Finding the pressure that gives KSnI2Br (Amm2) the mean nearest-neighbour distance we want

Our task is to find the pressure at which KSnI2Br (Amm2) has a mean nearest-neighbour distance of 2.92 Å, within 0.01 Å. We shall do this by running PBEsol calculations in VASP. Only the following settings are available for the runs: 0, 1.5, 3 and 6 GPa.

The first run, at 1.5 GPa, gives 3.01 Å. So far the value is too high. Since pressure usually brings the atoms closer together, the next setting to try is 6 GPa, which gives 2.93 Å. This is near enough to 2.92 Å, so we stop after two runs.